How we set the mean nearest-neighbour distance of MoTe2 (single layer) by changing the share of Te replaced by Se

We used GPAW with PBE to work out which share of Te replaced by Se gave MoTe2 (single layer) a mean nearest-neighbour distance of 2.6222 Å, allowing 0.0090 Å either way. Only the settings 0, 16.7, 50, 83.3 and 100 % are admissible for the calculations.

We opened with a run at 50 %. It returned 2.6052 Å. The value was below the target, but a single point did not show the direction, so we tried 0 % next and got 2.7298 Å. With the target caught between the runs at 0 % and 50 %, the next step was 16.7 %, between them. The result was 2.6487 Å. We ran out of settings without a match. The neighbouring settings 16.7 % and 50 % bracketed 2.6222 Å, yet both results missed the tolerance. Of the two, 50 % came closest, at 2.6052 Å. Drawing a straight line between them put the target at roughly 37 %.